The search seeks, among 9 crystals that contain cadmium, one with a formation energy of -0.756 eV/atom to within 0.020 eV/atom, calculating each candidate in turn with r2SCAN in GPAW.

Known values of mean atomic mass for the candidates are as follows.

```
candidate	structure	mean atomic mass (u)
CdS	NiAs type	72.2
Cd2TeSe	Pmn2_1	107.8
MgZnCd2S4	P3m1	55.3
Cd3HgSe2S2	Cm	95.0
AlGa3Cd2S8	C2	51.2
MgCd2TeSe2	Cmc2_1	89.1
Cd4Te2SeS	Pmm2	102.0
Zn2Cd3HgS6	Cm	71.7
In2CdF4	I4/mmm	59.7
```

Among crystals that contain cadmium, a higher mean atomic mass has mostly gone with a higher formation energy in earlier results. The choice of candidates follows this rule.

Starting with Cd3HgSe2S2, the result is -0.655 eV/atom.

Too high, so the search turns to a lower mean atomic mass, choosing CdS (72.2 u), which gives -0.690 eV/atom.

To lower the result, In2CdF4, with a lower mean atomic mass of 59.7 u, is calculated next: -1.970 eV/atom.

A straight line through the last two results puts the target at a mean atomic mass of about 71.6 u. Of those left, Zn2Cd3HgS6 comes nearest (71.7 u) and gives -0.765 eV/atom.

This crystal meets the criterion, and the search concludes after four runs.